Finding a target ionisation energy among single layers that contain nitrogen

My aim was to find a crystal among 11 single layers that contain nitrogen with an ionisation energy of 5.587 eV, allowing a deviation of 0.040 eV. Each candidate was calculated separately with r2SCAN in VASP.

The table below lists the band gap of each candidate, taken from earlier calculations.

```
candidate  band gap (eV)
GaN                 2.71
BN                  5.24
B2AsN               1.55
AlN                 3.47
AlB3N4              4.64
ZrNCl               2.20
AlBN2               3.90
AlB2N3              4.36
Al3BN4              3.52
Ga3P2N              1.68
B3P2N               1.18
```

My choice was guided by a trend in earlier results for single layers that contain nitrogen: those with a larger band gap mostly also have a higher ionisation energy.

The first candidate I calculated was Ga3P2N, and its ionisation energy came out as 5.067 eV. To bring the result up, I went to GaN, which has a larger band gap (2.71 eV). Its result was 5.535 eV. Since the result was below the target, I moved to a larger band gap and tried AlN (3.47 eV), which gave 5.557 eV. That meets the target of 5.587 eV within the tolerance, so this is the crystal I wanted, found after three runs.